## Finding the pressure that gives NaI (rock salt) a target width of the top valence band

Target: a width of the top valence band of 0.75 eV for NaI (rock salt), to within 0.05 eV, by varying the pressure. Calculations were done with PBEsol in the unnamed plane-wave code. We can carry out calculations at -2, -1, 0, 0.3, 0.7, 1.5, 3, 5, 7.5 and 10 GPa, and at no other settings.

A first calculation at 0 GPa yields 1.00 eV. Too high, but a single run gives no direction, so we added a run at 1.5 GPa. It gives 1.15 eV.

Drawing a straight line through the last two results suggests about −2.50 GPa. The nearest setting we can use is −2 GPa, giving 0.72 eV. This is close enough to 0.75 eV, and the search ends after three runs.

Every run mentioned above appears in the table that follows, listed in order of calculation.

| pressure (GPa) | top valence band width (eV) |
|---|---|
| 0 | 1.00 |
| 1.5 | 1.15 |
| −2 | 0.72 |